AlCu2BS4 (I-4): finding the biaxial strain in the (001) plane that gives the wanted mean nearest-neighbour distance

This report tracks a search: we vary the biaxial strain in the (001) plane for AlCu2BS4 (I-4) until its mean nearest-neighbour distance reaches 2.086 Å within 0.001 Å, calculating with SevenNet-0 in SevenNet. At present the workflow accepts just the settings -0.8, 0, +0.8 and +1.6 %.

Our first run uses 0 % and returns 2.082 Å. The current value is too low, and stretching a crystal usually moves its atoms apart. The next run therefore uses +1.6 % and returns 2.090 Å. A straight line through the last two runs reaches the target at about +0.80 %. The nearest available setting is +0.8 %, and it gives 2.086 Å. This is within the tolerance, so the search ends.